## Searching crystals that contain calcium for a target band gap

Using GPAW at the r2SCAN+D3(BJ) level, we looked for a crystal among 8 crystals that contain calcium whose band gap is 8.7 eV, within 0.2 eV, one calculation at a time. The geometries used here come from an earlier relaxation with r2SCAN. Each candidate's mean atomic mass, already known, is given below.

| candidate | mean atomic mass (u) |
|---|---|
| CaF2 (Pnma) | 26.0 |
| CaSn3 (Cu3Au type) | 99.1 |
| CaCu2GeSe4 (I-42m) | 69.5 |
| CaCl2 (fluorite) | 37.0 |
| Ca2Pb (antifluorite) | 95.8 |
| CsCaIBr2 (P4/mmm) | 91.9 |
| CaCl2 (Pbcn) | 37.0 |
| Ca2AgSb (Heusler) | 77.4 |

For crystals that contain calcium, earlier results show that a higher mean atomic mass mostly goes with a smaller band gap. The choice of candidate follows this.

Starting with CaSn3, we obtain 0.0 eV.

Below the target, hence a lower mean atomic mass: CaF2, with 26.0 u, gives 8.7 eV.

CaF2 gives 8.7 eV, close enough to 8.7 eV.